For HfN (zinc blende), the goal is a density of 10.892 g/cm³ within 0.020 g/cm³, and PBEsol calculations in CP2K 2026.2 are used to find the biaxial strain in the (110) plane that achieves it. Only the settings -1, 0, +1 and +2 % were available for the calculations, and any answer must be drawn from them.

Starting at 0 %, the calculation returns 11.161 g/cm³. The value so far was too high. Because stretching a crystal usually lowers its density, the next run used +2 %, which gave 10.901 g/cm³. This meets the target of 10.892 g/cm³ within the tolerance, and the search stops.